Search among films with (100) faces that contain phosphorus for a chosen electron affinity

Question: which of 8 films with (100) faces that contain phosphorus has an electron affinity of 3.433 eV, within 0.040 eV? Method: HSE06 in VASP 6.6.1, one candidate per run. r2SCAN was used for the preceding structure relaxation.

Below is the band gap for every candidate. These values were calculated earlier.

```
candidate       crystal structure    film  band gap (eV)
B3P2N(100)                   Imm2   9.0 Å           1.99
In3As2P(100)                I-4m2   4.3 Å           2.25
In3SbAsP(100)                Imm2   4.4 Å           1.71
Al5As3P2(100)               I-4m2   4.0 Å           2.83
BaCdPF(100)                P4/nmm  13.1 Å           1.81
Al4InSb4P(100)                I-4  19.2 Å           1.09
P3N5(100)                    Imm2   3.9 Å           0.53
AlInP2(100)                Pmn2_1   6.0 Å           1.88
```

Earlier results for films with (100) faces that contain phosphorus show that a larger band gap mostly goes with a smaller electron affinity. This guides the choice of candidates.

The first candidate is BaCdPF(100). Its electron affinity comes out at 2.198 eV.

This is too low. A crystal with a smaller band gap is next: Al4InSb4P(100), with 1.09 eV. It gives 4.232 eV.

This is too high. A crystal with a larger band gap is next: In3SbAsP(100), with 1.71 eV. It gives 3.446 eV.

The crystal meets the target. No further candidates are needed.